**A wanted density sought among crystals that contain vanadium**

To identify which of 13 crystals that contain vanadium reaches a density of 6.132 g/cm³, within 0.100 g/cm³, the candidates are calculated in turn with r2SCAN in VASP 6.6.1. Values of the mean atomic mass are known for all candidates and are summarised below.

```
candidate    structure  mean atomic mass (u)
LiVPO5            Pnma                 21.11
TiV4Si3         I4/mcm                 41.99
TaVO5               Pm                 44.56
HfTa2NbV2C4         Pc                 78.32
V2O5              C2/c                 25.98
ZrV3Si2Ge2          Pm                 55.69
NbVCN            P-6m2                 42.47
VCrO4             Cmcm                 27.82
V2GaInO8            P2                 34.53
VP2             P6/mmm                 37.63
ZrTiV2Si4           Pm                 44.16
TiNbV2Si4         Pmm2                 44.37
Mg2VGaP4           I-4                 36.65
```

Earlier results for crystals that contain vanadium show that a higher mean atomic mass mostly goes with a higher density. This is used to guide the choice.

TaVO5 is calculated first and yields 5.972 g/cm³. The result falls short of the target, and a candidate with a higher mean atomic mass is therefore chosen, namely ZrV3Si2Ge2 (55.69 u). It yields 6.190 g/cm³. This crystal is therefore the one sought, and the search is ended.